This search goes through 15 crystals that contain zinc, calculating one volume per atom at a time with PET-OMAD-S in UPET, until one comes within 0.700 Å³ of 13.917 Å³. The table below lists the mean atomic mass of each candidate, which is already known.

| candidate | structure | mean atomic mass (u) |
|---|---|---|
| Zn2Cd2Te3S | Cm | 96.30 |
| Zn2CdSe3 | I-4m2 | 80.01 |
| Zn2InAuSe4 | I-42m | 94.80 |
| Zn2BeS3 | P3m1 | 39.33 |
| Zn3CdO4 | Cm | 46.57 |
| Zn5CdTe5Se | P3m1 | 96.36 |
| Mg2ZnCd2Te5 | R3m | 97.68 |
| BaZn2Si2 | I4/mmm | 64.85 |
| MgZnS2 | R3m | 38.45 |
| LiZnFe2As2 | Pmma | 55.64 |
| Zn2Hg2Te3S | Pm | 118.35 |
| Zn5TeSe3S | Imm2 | 72.35 |
| ZnCd3Se2S2 | I4/mmm | 78.08 |
| Zn3CdHg4Te8 | Cm | 133.23 |
| ZnSiO3 | Ibam | 28.29 |

Among crystals that contain zinc, earlier results suggest that the volume per atom is mostly larger when the mean atomic mass is higher. The search makes use of this trend.

1. The search starts with BaZn2Si2, which gives 19.809 Å³.
2. Since the result is above the target, we look for a lower mean atomic mass. MgZnS2, at 38.45 u, gives 20.840 Å³.
3. The result for MgZnS2 went the wrong way, despite the rule of thumb. The mean atomic mass alone does not settle the question, so we keep searching. Since the result is above the target, we look for a lower mean atomic mass. ZnSiO3, at 28.29 u, gives 13.909 Å³.

With a result this close to 13.917 Å³, this crystal is the answer, found after three runs.